**How I picked one of the crystals of three elements for its band gap**

The question is which of 12 crystals of three elements has a band gap of 1.1 eV, within 0.2 eV. I calculated the band gap one candidate at a time with HSE06 in VASP 6.6.1. Before these calculations, the geometries had already been relaxed with PBEsol. These are the candidates and their mean atomic mass, which I already had.

```
candidate,structure,mean atomic mass (u)
RbAlO2,Fd-3m,36.1
TaCrTe4,Cmmm,123.9
Zn3SeS2,P3m1,56.5
Cd3TeSe2,P-3m1,103.8
GeSnO3,cubic perovskite,47.9
GaIn2P3,Imm2,65.4
HfPdSi,Pnma,104.3
CsPbI3,cubic perovskite,144.2
ZrSiO4,I4_1/amd,30.6
ZnCdF4,Cmmm,42.3
In3SbAs2,P3m1,102.7
Al2Ga3Sb5,R3m,87.2
```

Among crystals of three elements, a higher mean atomic mass has mostly gone with a smaller band gap in earlier results. I relied on that when picking candidates.

First I calculated HfPdSi and got 0.0 eV. To bring the value up, Al2Ga3Sb5 is chosen for its lower mean atomic mass (87.2 u). Result: 1.1 eV. This is the one, and the search ends here.